Which of these 8 crystals of space group Pm-3m that contain germanium has a bulk modulus of 58 GPa, within 1 GPa? To find out, I calculate the bulk modulus for one candidate at a time with PBE in GPAW. From earlier calculations, the formation energy of each candidate is already known. Here they are:

```
candidate  formation energy (eV/atom)
Mg8Si3Ge                      -0.1886
Ti3AlGe                        0.2566
GePb3Se4                      -0.4204
Ge3PbSe4                      -0.2418
Mg8SiGe3                      -0.2407
Sc3AlGe                       -0.1429
ScGe4Sn3                       0.0437
Ge4Te3S                       -0.0498
```

For crystals of space group Pm-3m that contain germanium, earlier results suggest that the formation energy and the bulk modulus mostly rise together: a higher formation energy tends to mean a higher bulk modulus. I chose the candidates with this in mind.

First came Mg8SiGe3. Its bulk modulus came out at 52 GPa.

Since the result is below the target, I moved to a higher formation energy and took Sc3AlGe (-0.1429 eV/atom), which gave 61 GPa.

A linear estimate from the last two results points to a formation energy of about -0.1755 eV/atom. I took Mg8Si3Ge, the nearest of those left with -0.1886 eV/atom, and got 54 GPa.

To answer your question: we did not find a match. The rule guiding the search, together with what we have computed, puts the formation energy of the wanted crystal somewhere from -0.1886 eV/atom to -0.1429 eV/atom. None of the candidates we have not yet tried lies in that window. The nearest result was that of Sc3AlGe, with 61 GPa.